Here we look for the pressure at which the density of ZnGeN2 (R3m) equals 6.04 g/cm³, within 0.04 g/cm³, based on PET-MAD-S 1.6 calculations in UPET 0.3.1. Runs are available only at the following settings: 0, 5, 10 and 15 GPa.

The search starts at 0 GPa, which gives 5.98 g/cm³.

So far the result is too low. It is known that pressure raises the density, which points the search toward 10 GPa. That run gives 6.32 g/cm³.

The results at 0 GPa and 10 GPa bracket the target. A run at 5 GPa, in between, gives 6.16 g/cm³.

Between 0 GPa and 5 GPa there is no available setting, and neither of them comes within the tolerance of the target. The target, 6.04 g/cm³, still lies between their two results. The closer of the pair is 0 GPa, at 5.98 g/cm³, and a straight-line estimate places the target at about 1.7 GPa.